Problem: find the pressure for which the lattice parameter a of Al4CuRh (P4/mmm) is 4.20 Å, within 0.01 Å. Method: calculations with PBEsol, carried out in Quantum ESPRESSO 7.5. Calculations can only be carried out at the following settings: 0, 3, 6, 9 and 12 GPa.

A first run is made at 0 GPa, and it gives 4.24 Å. The value so far is too high. Since pressure usually shortens the lattice parameters, the next setting to try is 3 GPa, which gives 4.19 Å.

Since this value lies within the tolerance, no further run is needed. If we interpolate between the runs, exactly 4.20 Å corresponds to about 2.40 GPa.